# Finding the pressure that gives LuVO4 (I4_1/amd) a chosen density

Our question is at what pressure the density of LuVO4 (I4_1/amd) reaches 6.55 g/cm³, allowing a tolerance of 0.02 g/cm³. To answer it, we run calculations with PBEsol in VASP. Only 0, 3, 6 and 9 GPa are available as settings for the runs, and any answer must be chosen from among them.

We begin with a first run at 0 GPa, which gives 6.32 g/cm³.

With a value that is too low, we can use what physics tells us to pick the next setting. In this case pressure raises the density, which points toward 3 GPa, and that setting gives 6.44 g/cm³.

A linear estimate from the last two runs points to roughly 5.7 GPa. The nearest setting we can use is 6 GPa, which gives 6.56 g/cm³.

This is close enough to 6.55 g/cm³ to count as a match, so no further runs are needed. In total we made three runs.